For BaSr3HF7 (Amm2), which share of Sr replaced by Pb brings the lattice parameter a to 4.22 Å? We accept a result within 0.01 Å. Calculations are done with SevenNet-0, using SevenNet. Only 0, 33.3, 66.7 and 100 % can be used as settings.

At 66.7 %, the first run gives 4.29 Å. The result lies above the target. To see which way to move, we run at 0 %. The value there is 4.21 Å. This is within the tolerance. The search ends after two runs. Interpolated between runs: 4.22 Å at about 8.3 %.